# Matching a required density within a set of crystals that contain selenium

The task is to pick out, from 12 crystals that contain selenium, a crystal whose density is 3.572 g/cm³ within 0.090 g/cm³. Candidates are run one after another with PET-OMat-S in UPET. Each candidate's mean atomic mass, known beforehand, is listed below.

```
candidate            mean atomic mass (u)
Mg3SnPb2Se3S3 (Cm)                   78.3
ZrSnSe2S2 (Cmmm)                     72.0
Cs2Se3 (Cmc2_1)                     100.5
Mg3ZnSe4 (P-43m)                     56.8
Na3Li4AgSe4 (P-43m)                  43.4
Al2Ga2Se3S3 (P1)                     52.7
MgCd3Se2S2 (Cm)                      72.9
Ge2PbTe2Se (Cm)                     114.4
GeSb2Se4 (I-4m2)                     90.3
ZnCd5Se3S3 (P3m1)                    80.0
MgCd2Se2S (P3m1)                     73.2
Na6SeC (P-6m2)                       28.6
```

Earlier results for crystals that contain selenium show that those with a higher mean atomic mass mostly have a higher density. Used this to choose the next candidate.

For Cs2Se3, taken first, the calculated density is 4.079 g/cm³. That is above the target. Moved to a lower mean atomic mass with GeSb2Se4, at 90.3 u. Result: 5.595 g/cm³. Against the rule of thumb, GeSb2Se4 ends up further from the target. Evidently the mean atomic mass alone does not decide it. Continuing the search. Result above target. Next candidate Al2Ga2Se3S3, whose mean atomic mass of 52.7 u is lower. It gives 3.572 g/cm³. Target reached: Al2Ga2Se3S3 gives 3.572 g/cm³. Done in three runs.